To find the pressure that gives GeC (P6_3/mmc) a maximum zone-centre phonon frequency without LO shift of 899 cm⁻¹ (within 1 cm⁻¹), we ran a series of r2SCAN+D3(BJ) calculations in GPAW. Keep in mind that the calculations are available at 0, 0.5, 1, 1.5 and 2 GPa and at no other settings.

Starting at 0 GPa, we obtain 895 cm⁻¹. We began at the edge of the range of settings, and the value fell short. The search can only continue on the remaining side, and the next candidate is 0.5 GPa, giving 899 cm⁻¹. That meets the target within the tolerance, which ends the search after two runs.